# Exercise: screening crystals of space group R3 for a target band gap

Problem: which of 11 crystals of space group R3 has a band gap of 5.6 eV, within 0.1 eV? We calculate the band gap one candidate at a time, with PBEsol0 in VASP. The geometries used here come from an earlier relaxation with PBE.

The mean atomic mass of each candidate is already known. It is listed below.

\begin{tabular}{lr}
\hline
candidate & mean atomic mass (u) \\
\hline
Mg2SiSnO6 & 29.1 \\
LaAl2BiO6 & 49.8 \\
Li2TaNbO6 & 38.4 \\
Li2ZrWO6 & 38.5 \\
Mg2TiGeO6 & 26.5 \\
Mg2SiGeO6 & 24.5 \\
LaSc2AlO6 & 35.2 \\
Li2HfWO6 & 47.2 \\
Mg2HfSiO6 & 35.1 \\
Mg2ZrSiO6 & 26.4 \\
Mg2TiSiO6 & 22.1 \\
\hline
\end{tabular}

Earlier results give us a guide for crystals of space group R3. In them, the mean atomic mass and the band gap mostly move in opposite directions. So a higher mean atomic mass points to a smaller band gap. Step 1: calculate Li2ZrWO6. The result is 5.1 eV. The result falls short of the target. The next candidate should have a lower mean atomic mass. We take Mg2HfSiO6, whose mean atomic mass is 35.1 u, and obtain 7.3 eV. The linear estimate gives a mean atomic mass of 37.7 u. The best match left is Li2TaNbO6, at 38.4 u. The calculation gives 5.7 eV. The result agrees with the target 5.6 eV within the tolerance. The search ends with this crystal after three runs.